## Screening crystals that contain gallium by formation energy

The question: which of 12 crystals that contain gallium has a formation energy of −0.4104 eV/atom, within 0.0600 eV/atom? We calculate the formation energy with r2SCAN in the unnamed plane-wave code, one candidate at a time.

For reference, these are the volumes per atom of the candidates from earlier calculations.

```
candidate,volume per atom (Å³)
GaIn3P4 (I-43m),20.02
Al3Ga2InAs5P (Cm),23.27
Ga2PN (P3m1),15.60
ScGaN2O8 (P-4),11.98
LaGa2Pd2 (I4/mmm),19.71
GaSe (I4/mmm),20.45
Ga3BSb3N (Cm),21.90
GaInO3 (P6_3/mmc),11.50
YSc2Ga2N5 (R3m),11.19
GaIn4P5 (R3m),24.66
CaAl2Ga2 (P-3m1),22.35
AlGaAg2S4 (I-4),21.37
```

For crystals that contain gallium, earlier results suggest a simple rule: a larger volume per atom mostly means a higher formation energy. We follow it here.

First up is AlGaAg2S4, with a formation energy of −0.7929 eV/atom. Below the target, so we choose GaIn4P5, whose volume per atom of 24.66 Å³ is larger, and obtain −0.3805 eV/atom. So this is the crystal we wanted, and the search ends here.